Using PET-MAD-S 1.6 in UPET, we compute the volume per atom of 13 crystals of space group P6_222 one by one until a candidate reaches 8.45 Å³ within 0.60 Å³.

For every candidate, the mean atomic mass is already known and appears in the table below.

```
candidate  mean atomic mass (u)
HfSn2                    138.64
GeO2                      34.88
TiO2                      26.62
WPb2                     199.41
WSi2                      80.00
MoC2                      39.99
SiO2                      20.03
MoSi2                     50.71
CdF2                      50.14
CO2                       14.67
TaSi2                     79.04
BeF2                      15.67
NbPb2                    169.10
```

In earlier results for crystals of space group P6_222, crystals with a higher mean atomic mass mostly show a larger volume per atom. The search relies on this trend.

We start with TaSi2 and obtain a volume per atom of 14.23 Å³. To bring the value down, we move to TiO2, which has a lower mean atomic mass (26.62 u). Its result is 19.75 Å³. Against expectation, the result for TiO2 is further from the target, so the mean atomic mass gives only partial guidance. We keep searching. Since the result is too high, the next candidate has a lower mean atomic mass. CO2 (14.67 u) gives 8.03 Å³. This makes it the crystal sought, and the search stops here.